At which biaxial strain in the (0001) plane does the density of ScInCu2O4 (P-3m1) come to 5.147 g/cm³, within 0.010 g/cm³? We answer this with MACE-MPA-0 calculations in MACE. The workflow supports runs at -1, 0, +1 and +2 % and at no other settings.

At +1 %, the first run gives 5.227 g/cm³.

The value so far is too high. Since stretching a crystal usually lowers its density, the next setting to try is +2 %, which gave 5.153 g/cm³.

That is within the tolerance, so the search stops here.